We search 14 crystals of space group P4/mmm that contain oxygen for a density of 3.52 g/cm³, with a tolerance of 0.20 g/cm³, calculating one candidate at a time with PET-OMAD-S in UPET. For every candidate, the mean atomic mass is already known and is given in the following table.

```
candidate,mean atomic mass (u)
BaHf2PbO6,79.8
BaTi2PbO6,53.6
Ba2BiSbO6,70.1
W3MoO12,52.5
Na2TaNbO6,41.6
La2ScAlO6,44.6
Ba2ZrSnO6,58.1
ZrTiSn2O6,47.3
CaMgO2,24.1
BaSrZr2O6,50.3
BaZr2PbO6,62.3
Ba2TaInO6,66.6
Li4SO,12.6
Ca2SeO,43.8
```

In earlier results for crystals of space group P4/mmm that contain oxygen, crystals with a higher mean atomic mass have usually had a higher density. The search makes use of this trend.

The first candidate is BaHf2PbO6, whose density comes out at 9.39 g/cm³. Too high. A lower mean atomic mass should help, so CaMgO2 is next, with a mean atomic mass of 24.1 u. It gives 3.42 g/cm³. That is within the tolerance, so the search ends here after two runs.